Target minimum direct gap of SiSn (zinc blende): scan over thickness of a hydrogen-capped film with (110) faces

We searched for the thickness of a hydrogen-capped film with (110) faces that brought the minimum direct gap of SiSn (zinc blende) to 0.94 eV, within 0.02 eV, using PBEsol calculations in Quantum ESPRESSO. Only the settings 6.4, 8.5, 10.6 and 12.7 Å were accessible to the calculations.

A first run was made at 6.4 Å. It gave 1.41 eV. The first result, obtained at the end of the available range, was too high. Only one direction was left to search, and 10.6 Å was tried next. It gave 1.01 eV.

That moved toward the target without reaching it, and we continued to 12.7 Å, which gave 0.93 eV. The value fell within the tolerance around the target of 0.94 eV, which ended the search.